**Searching among crystals of three elements for a chosen density**

The aim is to find which of 9 crystals of three elements has a density of 7.45 g/cm³, within 0.20 g/cm³. The density is calculated with rSCAN in VASP, one candidate at a time. The table below gives the known mean atomic mass of every candidate.

| candidate | structure | mean atomic mass (u) |
|---|---|---|
| NaCdO2 | P4/mmm | 41.8 |
| Tl3AsO3 | R3m | 105.2 |
| ScNbO4 | P-4m2 | 33.6 |
| MgScAu2 | Heusler | 115.8 |
| CaGeO3 | R-3c | 32.1 |
| Al5CuRu2 | Pmm2 | 50.1 |
| Sn2TeS3 | Ima2 | 76.9 |
| Ti4CN | I-4m2 | 36.2 |
| NiCu2Sn | Pm | 76.1 |

In earlier results for crystals of three elements, candidates with a higher mean atomic mass have mostly had a higher density. This is used here to narrow the choice.

Starting with NaCdO2, we obtain 5.76 g/cm³. As the result falls short of the target, we turn to a crystal with a higher mean atomic mass, namely NiCu2Sn (76.1 u), which yields 9.40 g/cm³. Joining the last two results with a straight line points to a mean atomic mass of about 57.7 u. Among those still untried, Al5CuRu2 (50.1 u) is nearest, and its result is 6.05 g/cm³. In total the search used three runs. By the results obtained and the rule that steered the choice of candidates, the crystal being sought should have a mean atomic mass somewhere between 50.1 u and 76.1 u. Since none of the remaining candidates lies in this range, the search ends without finding one. Among the results, Al5CuRu2 came closest with 6.05 g/cm³.